Which of 9 crystals of three elements has a maximum zone-centre phonon frequency without LO shift of 418 cm⁻¹, within 10 cm⁻¹? The maximum zone-centre phonon frequency without LO shift is calculated with PET-OMat-S in UPET, one candidate at a time.

For each candidate, the mean nearest-neighbour distance is known from earlier calculations:

```
candidate,structure,mean nearest-neighbour distance (Å)
Ni3Sn2Sb2,Cm,2.60
Ni3RuN,C2/m,1.91
MnFe6Pt,P4/mmm,2.48
TaNbMo2,Imm2,2.76
Fe2CoAg,Pmmm,2.48
NbMo3N4,P2/m,2.18
Ni2Pd4Ge3,Amm2,2.49
PdRuGe,half-Heusler,2.51
Al4SbP3,Cm,2.41
```

Among crystals of three elements, a larger mean nearest-neighbour distance has mostly gone with a lower maximum zone-centre phonon frequency without LO shift in earlier results, and the search uses this as a guide.

1. The first candidate is PdRuGe, with a maximum zone-centre phonon frequency without LO shift of 243 cm⁻¹.
2. Since the value is below the target, the next candidate has a smaller mean nearest-neighbour distance: Al4SbP3 at 2.41 Å, giving 424 cm⁻¹.

This value matches the target of 418 cm⁻¹ within the tolerance, so the search ends with this crystal.